I want to find, among 9 films with (001) faces that contain copper, one with a surface energy of 2.13 J/m², within 0.06 J/m². I compute the candidates one after another with PBEsol in the unnamed code.

From earlier calculations I already have the mean nearest-neighbour distance for every candidate:

```
candidate        crystal structure    film  mean nearest-neighbour distance (Å)
CuWO4(001)                    P2/c   7.5 Å                                 1.82
Cu(001)                        fcc  10.7 Å                                 2.49
CuAsS(001)                    Pnma  10.7 Å                                 2.21
Zr2Cu(001)                  I4/mmm  22.1 Å                                 2.80
Zn2CuAs2O8(001)                P-1  12.6 Å                                 1.75
V3Cu2(001)                  I4/mmm  20.6 Å                                 2.51
CoCu3(001)                    C2/c   3.5 Å                                 2.36
MgAl2Cu(001)                  Cmcm  14.1 Å                                 2.52
CuPSe(001)                    Pnma   5.4 Å                                 2.18
```

Guide for the search: among films with (001) faces that contain copper, earlier results show that a larger mean nearest-neighbour distance mostly comes with a higher surface energy. The first candidate is V3Cu2(001), which gives 2.34 J/m². Too high. The next candidate has a smaller mean nearest-neighbour distance: CoCu3(001) (2.36 Å). The result is 2.09 J/m². With this crystal the target is met, and I end the search after two runs.